### Search over thickness of a film with (10-10) faces for a chosen mean nearest-neighbour distance of ZnS (wurtzite)

Which thickness of a film with (10-10) faces brings the mean nearest-neighbour distance of ZnS (wurtzite) to 2.266 Å, give or take 0.002 Å? The answer comes from PET-OMAD-S calculations in UPET 0.3.1. The data set covers 6.6, 9.8, 13.1 and 16.4 Å and no intermediate settings.

Starting at 13.1 Å gives a value of 2.278 Å. Too high so far. A single point cannot tell which way the value moves, so another run is made at 16.4 Å, giving 2.286 Å. With the previous step going the wrong way, the search turns to the other side, at 9.8 Å, where the result is 2.265 Å. Since this lies within the tolerance of the target, no further runs are needed.